I looked among 10 crystals of space group Pm for a mean nearest-neighbour distance of 1.9963 Å, within 0.0200 Å. The mean nearest-neighbour distance was calculated for one candidate after another, with PBE in VASP 6.6.1. I already had the mean atomic mass for each candidate, as given below.

```
candidate     mean atomic mass (u)
MgZn3O4                         36
HfTi2V2Si3                      58
Cs3KAg2As2                     100
NiPt7Si4Ge4                    114
Zn6AlGa3O12                     37
In3Ag5O4                        79
ZrHf2Ti3H6                      50
Si6Ge4SnPbC4                    52
Pt2SiGe                        123
ScGa2BP4                        40
```

For crystals of space group Pm, earlier results indicate that a higher mean atomic mass mostly goes with a larger mean nearest-neighbour distance, and I chose the candidates with this in mind. A first run for In3Ag5O4 gives 2.1435 Å. The result lies above the target, so the next candidate was Si6Ge4SnPbC4, with a lower mean atomic mass of 52 u. Its result is 2.0802 Å. Since the result is too high, the next candidate has a lower mean atomic mass. I chose ScGa2BP4 (40 u), which gives 2.2100 Å. The result for ScGa2BP4 moved away from the target, against the rule of thumb, so the mean atomic mass is not all that counts. I continue the search. Since the result is too high, the next candidate has a lower mean atomic mass. I chose MgZn3O4 (36 u), which gives 1.9946 Å. This is the crystal sought, with a value that matches 1.9963 Å within the tolerance.